Among 8 crystals with the half-Heusler structure, we look for one with a Fermi velocity of 12.66 ×10⁵ m/s, to within 0.10 ×10⁵ m/s. Calculations use HSEsol in the unnamed code, one candidate per run. Earlier calculations give the following values of volume per atom for the candidates:

| candidate | volume per atom (Å³) |
|---|---|
| PtRhSi | 14.34 |
| InAuSn | 23.60 |
| LiInSn | 21.94 |
| PdPtSi | 14.90 |
| InCuSn | 20.94 |
| CoPtSi | 13.15 |
| InNiSn | 18.83 |
| PtSiGe | 16.52 |

The choice is guided by earlier results for crystals with the half-Heusler structure, where a larger volume per atom mostly went along with a higher Fermi velocity.

1. First up is PtSiGe, which gives 11.03 ×10⁵ m/s.
2. That's too low, so next is a crystal with a larger volume per atom: InNiSn, at 18.83 Å³. It gives 12.68 ×10⁵ m/s.

That matches the target within the tolerance. This crystal is the one we were looking for.